Search among crystals that contain strontium for a given formation energy

Of 10 crystals that contain strontium, one with a formation energy of −3.14 eV/atom, within 0.10 eV/atom, is sought. Each candidate is calculated in turn with LDA in SIESTA 5.4.2. Each candidate, with its mean atomic mass, which is already known:

\begin{tabular}{lrr}
\hline
candidate & structure & mean atomic mass (u) \\
\hline
SrNi2Ge2 & I4/mmm & 70 \\
SrSiO3 & cubic perovskite & 33 \\
SrSc2B2O7 & R32 & 26 \\
Sr2CaCu2Bi2O8 & I4/mmm & 59 \\
SrBiNO2 & I4/mcm & 69 \\
Ba3SrCl8 & Pm-3m & 65 \\
SrHfBi2Sb4 & P4/mmm & 146 \\
SrZrO3 & cubic perovskite & 45 \\
Sr2CaMoO6 & Fm-3m & 41 \\
Sr3Co2Br2O5 & I4/mmm & 52 \\
\hline
\end{tabular}

Trend for crystals that contain strontium from earlier results: higher mean atomic mass, mostly higher formation energy. The candidates are chosen accordingly.

First, Sr2CaCu2Bi2O8. Result: −2.11 eV/atom.

Too high, so a crystal with a lower mean atomic mass is next: SrSiO3, with mean atomic mass 33 u. It gives −3.31 eV/atom.

Estimate (straight line, last two results): mean atomic mass of 37 u. Remaining candidate closest to it: Sr2CaMoO6, 41 u. Result: −3.13 eV/atom.

The target is −3.14 eV/atom, and this crystal meets it. Total: three runs.